The question here is which pressure brings the change in volume per atom of InCd2Ag4Pd (R-3m) to -4.62 % within 0.20 %, and we address it with PBE in SIESTA. Because the runs could be performed only at 1.5, 3, 4.5 and 6 GPa, the search for the wanted value is restricted to these settings.

At 1.5 GPa, the initial run gives -1.63 %.

With the first run at a limit of the range and its value too high, the search could move in one direction only. It turned next to 3 GPa, and the result was -3.16 %.

Following a linear estimate of about 4.4 GPa from the last two runs, we take the closest available setting, 4.5 GPa, which gives -4.53 %.

This lies within the tolerance, so the search ends here.